The aim was to find the pressure at which the lattice parameter c of OsO2 (rutile) came to 3.168 Å, within 0.002 Å. The runs used PET-OMAD-S in UPET 0.3.1. Only a fixed set of settings was available for the simulations: 0, 5, 10 and 15 GPa.

At 10 GPa, the starting point, the result was 3.165 Å.

With the current value too low, the search drew on a basic fact: pressure usually shortens the lattice parameters. Following it, the next run was made at 5 GPa and gave 3.173 Å.

Although 3.168 Å fell between the values for 5 GPa and 10 GPa, neither was within the tolerance, and no setting lay between them. 10 GPa was the closer, giving 3.165 Å. A straight-line estimate between the pair placed the target at about 8.1 GPa.